## Crystals that contain niobium: identification of a crystal with a specified heat capacity at 300 K

Target: a heat capacity at 300 K of 24.3 J/(K·mol of atoms) within 0.2 J/(K·mol of atoms), among 12 crystals that contain niobium. Each candidate was calculated individually with PET-OMAD-S using UPET. For each candidate, the volume per atom is available from earlier calculations and is given in the following table.

\begin{tabular}{lrr}
\hline
candidate & structure & volume per atom (Å³) \\
\hline
Nb6SnSb & Pm-3 & 18.08 \\
TaNbC2 & P4/mmm & 10.98 \\
TaNb2N3 & R32 & 10.66 \\
NbN & WC type & 10.67 \\
Ta3NbP4 & C2 & 15.48 \\
Hf2NbC2N & I4mm & 11.55 \\
Ba2NbAlO6 & Fm-3m & 12.55 \\
NbIr & P4/mmm & 15.56 \\
ZrNb2B6 & R-3m & 9.39 \\
Nb3Os & Pm-3n & 16.75 \\
NbMo3 & P4/mmm & 15.81 \\
TaNbRuW & F-43m & 15.87 \\
\hline
\end{tabular}

For crystals that contain niobium, earlier results indicate that the heat capacity at 300 K tends to be higher when the volume per atom is larger. This was used to select the next candidate.

The search starts with Nb3Os, which gives 23.9 J/(K·mol of atoms). Since the value falls short of the target, Nb6SnSb was taken next because of its larger volume per atom of 18.08 Å³. The result is 24.1 J/(K·mol of atoms). With this result within the tolerance, the search is complete. It required two runs.